The question here is at which pressure the basal-plane phonon-limited resistivity at 300 K of Ti2InC (P6_3/mmc) reaches 7.6 μΩ cm, within 0.1 μΩ cm. We answer it with PBEsol calculations in the unnamed plane-wave code. Calculations are possible at 0, 2.5, 5, 7.5 and 10 GPa, and at no other settings.

To begin, we calculate at 0 GPa. The result is 8.6 μΩ cm. With the first run at the end of the range already too high, every remaining candidate lies on one side. The workflow picks 5 GPa and obtains 7.9 μΩ cm. A linear estimate from the last two runs suggests 7.1 GPa. The nearest setting on offer is 7.5 GPa, and it gives 7.6 μΩ cm. This meets the target within the tolerance. The search took three runs in total.